Which of the germanium-doped crystals has the maximum gap near the Fermi level we are after

The question was which of 11 germanium-doped crystals has a maximum gap near the Fermi level of 4.02 eV, within 0.10 eV. I calculated the maximum gap near the Fermi level one candidate at a time with r2SCAN in the unnamed code. Here is the distance to the site's neighbours for each candidate, taken from earlier calculations:

```
candidate   crystal structure                      defect  mean distance to neighbours (Å)
Si2CN4                   Aea2  Ge-doped, cell of 28 atoms                            1.649
TiSiN2O                    Cc  Ge-doped, cell of 30 atoms                            1.808
Sr3SiO                   Pnma  Ge-doped, cell of 40 atoms                            3.377
OsAs2                    Pnnm  Ge-doped, cell of 24 atoms                            2.511
CdTe                 wurtzite  Ge-doped, cell of 36 atoms                            2.646
Hf2SiSnO8               I-4m2  Ge-doped, cell of 48 atoms                            1.753
TiO2                 I4_1/amd  Ge-doped, cell of 30 atoms                            2.505
MgAlInO4                  R3m  Ge-doped, cell of 28 atoms                            1.905
AlIn5As2P4                 Cm  Ge-doped, cell of 36 atoms                            2.560
LaAsO4                 I4_1/a  Ge-doped, cell of 24 atoms                            1.763
Mg2SiSnO6                  R3  Ge-doped, cell of 70 atoms                            1.907
```

The guide here was a trend from earlier results for germanium-doped crystals, in which a larger distance to the site's neighbours mostly comes with a smaller maximum gap near the Fermi level.

1. The first candidate was Ge-doped TiO2, and its maximum gap near the Fermi level came out as 1.84 eV.
2. With the result too low, Ge-doped Hf2SiSnO8 came next because of its smaller distance to the site's neighbours (1.753 Å). It gave 4.06 eV.

That puts it within the tolerance, so I stopped the search with this crystal.